Selecting from crystals of space group Pm that contain nitrogen by band gap

Search over 8 crystals of space group Pm that contain nitrogen for a band gap of 2.6 eV, within 0.1 eV. One TPSS calculation per candidate, run in VASP 6.6.1. The crystal structures had been relaxed with PBE before these calculations. Candidates with their known mean atomic mass:

| candidate | mean atomic mass (u) |
|---|---|
| ScAlGa2N4 | 33.43 |
| Hf2GeN4 | 69.38 |
| Si2GeN4 | 26.40 |
| Al4AsP2N | 32.35 |
| Ta4NbWCN5 | 90.22 |
| ZrSi4GeN8 | 27.73 |
| Y3Sc2In3N8 | 50.82 |
| Hf4Ti2C3N3 | 73.98 |

Among crystals of space group Pm that contain nitrogen, a higher mean atomic mass has mostly gone with a smaller band gap in earlier results. The search uses this to pick candidates. The search starts at Y3Sc2In3N8, which gives a band gap of 1.2 eV. Below target. Next is Si2GeN4, with a lower mean atomic mass of 26.40 u: 3.6 eV. From the last two results on a straight line, the target lies at about 36.57 u in mean atomic mass. The run on ScAlGa2N4 (33.43 u) gives 2.6 eV. This crystal matches the target within the tolerance, which ends the search after three runs.